Searching crystals of space group Pmm2 for a target density

Which of 12 crystals of space group Pmm2 has a density of 10.62 g/cm³, within 0.20 g/cm³? We answer this one candidate at a time. Each calculation uses optB88-vdW in CP2K 2026.2. The table below lists the known mean atomic mass of each candidate.

\begin{tabular}{lr}
\hline
candidate & mean atomic mass (u) \\
\hline
Zr2TaNbN4 & 64.04 \\
AlB3Sb2N2 & 41.37 \\
Hf2TaNbN4 & 85.86 \\
Nb2WMoSe8 & 91.45 \\
Ta3VS10 & 65.31 \\
Ti2TaNbN4 & 53.20 \\
ZrVMo2Si4 & 55.80 \\
AlB7P8 & 21.90 \\
ReMo3S8 & 60.88 \\
TaNbC2 & 74.47 \\
WMo3Se8 & 91.95 \\
TiTaSn2O6 & 56.22 \\
\hline
\end{tabular}

The choice rests on earlier results for crystals of space group Pmm2. There, a higher mean atomic mass mostly comes with a higher density.

The search begins with TiTaSn2O6. It gives 7.12 g/cm³.

The result lies below the target. So we move to a higher mean atomic mass. Hf2TaNbN4, with 85.86 u, gives 12.76 g/cm³.

A linear estimate asks for a mean atomic mass of about 74.61 u. Of the remaining crystals, TaNbC2 is nearest, with 74.47 u. This gives 10.58 g/cm³.

That is the crystal we wanted. The search took three runs.